Our search covers 11 crystals that contain hafnium. The target is a bulk modulus of 242.7 GPa with a tolerance of 8.0 GPa. Each step is one calculation with PET-OMat-S in UPET 0.3.1.

Before we begin, it helps to see what is known. Earlier calculations give the following formation energies for the candidates.

```
candidate   structure  formation energy (eV/atom)
ZrHf2TiN4        C2/m                     −1.7883
ZrHf             R-3m                      0.0607
Hf4Ti3C3N4       I4mm                     −1.4268
HfNb2CN2         Imm2                     −1.1080
HfNb3N4          C2/m                     −1.2475
HfTi3Al2C2       P3m1                     −0.7116
HfMoSiC           R3m                     −0.3901
HfVGa4           Pmmm                     −0.1334
Hf2TaSi2       P4/mbm                     −0.7964
HfWCN             R3m                     −0.7105
HfNbSi2          Pmmm                     −0.3894
```

Among crystals that contain hafnium, a higher formation energy has mostly gone with a lower bulk modulus in earlier results. This helps us decide which candidate to try.

1. Our first calculation is for Hf2TaSi2. The bulk modulus is 166.1 GPa.
2. The result falls short of the target. So we look for a lower formation energy and take Hf4Ti3C3N4, with −1.4268 eV/atom. Its result is 246.7 GPa.

That is close enough to 242.7 GPa, and the search ends with this crystal.